A search through crystals of 5 elements for a specific Debye temperature

Out of 11 crystals of 5 elements, the goal is one with a Debye temperature of 280.1 K, within 10.0 K. Candidates are calculated one after another with PBE in VASP. Earlier calculations give the following volumes per atom for the candidates:

```
candidate             volume per atom (Å³)
Sc2TaNbN4O2 (Amm2)                   16.55
BaSrHfTiO6 (Pmmm)                    13.59
K2NaAlAsP (Ima2)                     26.93
Hf4SiGeSn2O16 (Pmmm)                 11.71
Al2Ga2SbAs2P (P2)                    24.43
CsKSnH6O6 (R3)                       12.31
AlGaIn2As2P2 (Pmm2)                  24.92
YScAlInN4 (P2/m)                     11.90
Mg2CdHgTe3S (Pmm2)                   32.56
BaSrZrTiO6 (Pmmm)                    13.72
ZrHfTiSiO8 (I-4m2)                   11.78
```

A rule of thumb from earlier work on crystals of 5 elements: where the volume per atom is larger, the Debye temperature is mostly lower. This guides the choice here. I started with Al2Ga2SbAs2P, which gives 342.5 K. That is too high, so the next candidate should have a larger volume per atom: K2NaAlAsP, with 26.93 Å³. It gives 277.3 K. So this crystal is the one, found after two runs.